Finding the share of As replaced by P that gives CdAs2 (I4_122) a target volume per atom

The target here is a volume per atom of 22.49 Å³ for CdAs2 (I4_122), accepted within 0.20 Å³. Runs at different values of the share of As replaced by P are calculated with PET-OMAD-S in UPET until one meets it. Runs are available only at the following settings: 0, 25, 50, 75 and 100 %.

The first run, at 50 %, gives 23.18 Å³. The value so far is too high, but one run gives no direction. A second run at 0 % gives 24.78 Å³. From the last two runs, a linear estimate puts the target at about 72 %. The run is made at 75 %, the nearest available setting, and gives 22.44 Å³. This result is within the tolerance, so the search ends here.